Screening films that contain sodium by ionisation energy

Using PBE in CP2K, we calculate the ionisation energy of 13 films that contain sodium one at a time until one comes to 5.757 eV, within 0.100 eV. Before these calculations, the structures were relaxed with a different method, PBEsol.

The table below gives the band gap for each candidate, as obtained in earlier calculations.

| candidate | crystal structure | film | band gap (eV) |
|---|---|---|---|
| Cs2NaBr3(11-20) | P-3m1 | 9.5 Å | 3.85 |
| Na2TaNbO6(11-20) | R-3 | 8.2 Å | 2.56 |
| Na3PS4(001) | – | 14 Å, S at the surface | 2.44 |
| NaLiAl2O4(010) | C2/m | 5.7 Å | 3.58 |
| Na2S(001) | Pnma | 12.5 Å | 1.94 |
| Na3PS3O(001) | – | 14 Å, O at the surface | 2.33 |
| RbNaLi2O2(100) | Pmn2_1 | 6.9 Å | 1.48 |
| KNaLi2Te2(110) | Pmma | 9.3 Å | 2.05 |
| NaLiH4N2(010) | Fdd2 | 6.3 Å | 2.26 |
| BaNaP(10-10) | P-62m | 13.6 Å | 0.61 |
| CsK3Na2Br6(11-20) | – | 7 Å, Na at the surface | 3.75 |
| Na3VO4(100) | I-42m | 5.0 Å | 2.61 |
| NaNbO3(11-20) | R3c | 5.5 Å | 3.35 |

Earlier results for films that contain sodium show that those with a larger band gap mostly have a higher ionisation energy, and we use this to guide the choice.

KNaLi2Te2(110) goes first, with an ionisation energy of 4.333 eV.

The result is below the target, so we pick a crystal with a larger band gap. NaNbO3(11-20), at 3.35 eV, gives 5.794 eV.

This crystal meets the target of 5.757 eV within the tolerance, which ends the search after two runs.